**The lattice parameter c of MgWN2 (P6_3/mmc) as a function of share of Mg replaced by Zn: locating a target value**

We look for the share of Mg replaced by Zn that brings the lattice parameter c of MgWN2 (P6_3/mmc) to 10.6220 Å, allowing a tolerance of 0.0100 Å. The calculations use r2SCAN in VASP. Calculations are available only at 0, 25, 50, 75 and 100 %, so the answer has to be one of these settings.

The first run, at 0 %, gives 10.5631 Å. The first run used a setting at the end of the available range, and its result was too low. Only settings on one side therefore remain, and the next to try is 50 %, which gives 10.6847 Å.

The linear estimate from the last two runs is about 24 %. The nearest setting we can use is 25 %, giving 10.6237 Å. That is close enough to 10.6220 Å, and the search stops after three runs.